The task for AlB2N3 (P6_3mc) is to find the biaxial strain in the (0001) plane that brings its minimum direct gap to 5.005 eV, within 0.010 eV, using LDA calculations in VASP. Available settings for the runs: -0.5, 0, +0.5 and +1 %, and no others.

The search starts at 0 %, which gives 4.924 eV. That is too low, and one run does not show which way to move, so a second run goes at +1 %. It gives 5.073 eV. Drawing a straight line through the two latest results puts the target at about +0.54 %, so +0.5 % is used as the nearest available setting. Result: 5.000 eV. Close enough to 5.005 eV. Done after three runs.

All runs described above are listed below in the order they were made.

```
strain (%)  minimum direct gap (eV)
0                             4.924
1                             5.073
0.5                           5.000
```